**Tuning the volume per atom of Ru (hcp) by strain along [0001] under uniaxial stress**

At which strain along [0001] under uniaxial stress does the volume per atom of Ru (hcp) reach 13.72 Å³, within 0.01 Å³? Calculations with PBE in CP2K answer this. We can run at -2, -1, 0, +1 and +2 %. No other settings are possible.

The search begins with a run at 0 %, which gives 13.79 Å³.

The current value is too high. The next setting follows from physics, because stretching a crystal usually gives it more volume. We choose -2 %. It yields 13.65 Å³.

A straight line through the last two runs reaches the target at about -1.0 %. The nearest available setting is -1 %. It gives 13.72 Å³.

With 13.72 Å³ at -1 %, the target is met after three runs.